Which share of N replaced by As gives AlN (wurtzite) a maximum zone-centre vibration frequency of 614.2 cm⁻¹, within 10.0 cm⁻¹? Runs with PBEsol in VASP 6.6.1 settle this. Only 0, 16.7, 66.7, 83.3 and 100 % may be used as settings for the runs.

We start at 16.7 % and obtain 715.4 cm⁻¹.

This is too high, and one run does not show which way to go, so a second run is made at 66.7 %. It gives 619.1 cm⁻¹.

The target of 614.2 cm⁻¹ is met at 66.7 % (619.1 cm⁻¹), after two runs.